H4C9N2O (C2/m): setting the volume per atom by pressure

The question is which pressure brings the volume per atom of H4C9N2O (C2/m) to 8.11 Å³, within 0.09 Å³. Calculations with HSE06+D3 in VASP 6.6.1 answer it. Runs are possible only at 0, 2, 4 and 6 GPa.

The first run, at 0 GPa, gives 9.86 Å³.
The value so far is too high. It is known that pressure lowers the volume per atom. This points to 4 GPa. The run there gave 8.45 Å³.
The direction was right, the step too short. So the search continues to 6 GPa. The result is 8.09 Å³.
The value falls inside the tolerance. The search took three runs in all.